Which of 9 crystals that contain potassium has a band gap of 2.08 eV, within 0.20 eV? Candidates are calculated one at a time with rev-vdW-DF2 in CP2K 2026.2.

Volumes per atom for each candidate, from earlier calculations:

| candidate | structure | volume per atom (Å³) |
|---|---|---|
| KNaNb2O6 | P4/mmm | 12.80 |
| K2Ca2BrCl5 | Cmmm | 31.54 |
| KLiTe | P6_3/mmc | 30.49 |
| KAuTe | P6_3/mmc | 31.49 |
| KF | rock salt | 19.05 |
| K4ZnP2 | R-3m | 34.21 |
| K2PdF4 | P4/mmm | 18.51 |
| KSnSb | P6_3mc | 37.58 |
| K3BaSe2I | P4/mmm | 43.57 |

Previous data on crystals that contain potassium link a larger volume per atom to a smaller band gap in most cases, and that steers which candidate comes next.

1. A first calculation on KSnSb returns 0.26 eV.
2. Since this falls short, a candidate with a smaller volume per atom is chosen: KLiTe (30.49 Å³), which returns 2.18 eV.

Found it. This crystal meets the tolerance after two runs.